Calculations with PET-OMat-S in UPET 0.3.1 determine the strain along [001] under uniaxial stress at which the volume per atom of TiSiGe (F222) comes to 15.158 Å³, within 0.010 Å³. Runs can be performed at -3, -2, -1 and 0 % and at no other setting.

The first run, at −3 %, gives 14.941 Å³.

So far the value is too low, and stretching a crystal usually gives it more volume. This points to −2 %, which gives 15.013 Å³.

The last two runs, joined by a straight line, reach the target at about 0.0 %. The run at 0 %, the nearest setting, yields 15.164 Å³.

This meets the target within the tolerance, and no further runs are needed.